# Which biaxial strain in the (001) plane puts the volume per atom of FeNiO2 (P4/mmm) where I want it

I want to find the biaxial strain in the (001) plane at which the volume per atom of FeNiO2 (P4/mmm) reaches 9.204 Å³, within 0.006 Å³, using PBEsol calculations in VASP. I can only run the calculations at -2.25, -1.5, -0.75 and 0 %.

Starting at 0 %, I get 9.256 Å³.

The current value is too high, and stretching a crystal usually gives it more volume. That points me to −0.75 %, which came out at 9.205 Å³.

That matches 9.204 Å³ within tolerance. Done.